PBE calculations in VASP 6.6.1 are used to find the biaxial strain in the (0001) plane at which ZnCd2Hg2Te5 (R3m) has a mean nearest-neighbour distance of 2.8041 Å, to within 0.0010 Å. Only the settings -0.75, 0, +0.75 and +1.5 % are open for runs.

Initial setting 0 % gives 2.8123 Å.

Current value: too high. It is known that stretching a crystal usually moves its atoms apart. This points to -0.75 % as the next setting, and it gives 2.8041 Å.

That lies close enough to the target of 2.8041 Å, and the search stops here after two runs.